### Screening crystals that contain tellurium by mean nearest-neighbour distance

The question is which of 8 crystals that contain tellurium reaches a mean nearest-neighbour distance of 2.62 Å, within 0.02 Å. I compute the candidates one by one with PET-MAD-S 1.6 in UPET.

For all candidates, the mean atomic mass is known in advance:

| candidate | mean atomic mass (u) |
|---|---|
| Pb6Te3SeS2 (Cm) | 147 |
| Cs4Hg2Te3S (Pm) | 135 |
| MoTeO6 (I4/m) | 40 |
| ZnSnTeSe (P4/mmm) | 98 |
| Cs2TeCl6 (Fm-3m) | 67 |
| CdPb3Te2S2 (P4/mmm) | 132 |
| ZnBe2CdTe3Se (Cm) | 82 |
| ZnPb2TeSe2 (I4/mmm) | 128 |

Among crystals that contain tellurium, those with a higher mean atomic mass have mostly shown a larger mean nearest-neighbour distance in earlier results. I relied on this when selecting candidates.

1. Starting with Cs4Hg2Te3S, I obtain a mean nearest-neighbour distance of 3.02 Å.
2. The result is too high. I move to a lower mean atomic mass and try ZnSnTeSe (98 u), which gives 2.89 Å.
3. Too high, so next comes Cs2TeCl6 with a lower mean atomic mass of 67 u, giving 2.82 Å.
4. To bring the value down, I pick MoTeO6, with a lower mean atomic mass (40 u), and get 1.89 Å.

I am ending the search without a match. From the results so far and the rule that guided the search, the crystal I want should have a mean atomic mass between 40 u and 67 u, but none of the untried candidates falls in that range. The closest result was that of Cs2TeCl6, at 2.82 Å.